### Search among crystals that contain tellurium for a target density

This search runs through 11 crystals that contain tellurium one at a time, calculating the density with PET-OMat-S+D3(BJ) in UPET, until one gives 5.0 g/cm³ within 0.1 g/cm³. The mean atomic mass of every candidate is already known and is listed below.

```
candidate            mean atomic mass (u)
Cd4PTe2Br (Pmm2)                   101.96
BiSb3Te5Se (Cm)                    129.12
In4Bi2Te8Se (Cm)                   131.80
Hf2TeSeS2 (Pm)                     104.61
TiGeTe6 (C2/m)                     110.76
Hg4TeS3 (P-4m2)                    128.27
Cd5Te4Se (I-4)                     115.14
BiSb5Te9 (Cm)                      131.08
GaSbTe2S (R3m)                      95.75
Ga2In2TeSeS2 (P31m)                 79.97
ZnCd2HgTe4 (I-4)                   125.15
```

Previous results on crystals that contain tellurium indicate that the density is mostly higher when the mean atomic mass is higher. This trend directs the search.

Run 1: Hg4TeS3, with a density of 7.6 g/cm³. Since the value is above the target, the search moves to a lower mean atomic mass. GaSbTe2S, at 95.75 u, yields 6.1 g/cm³. Too high. A crystal with a lower mean atomic mass is chosen, Ga2In2TeSeS2 (79.97 u), and gives 5.0 g/cm³. The crystal meets the criterion, so no further candidate is needed. Total: three runs.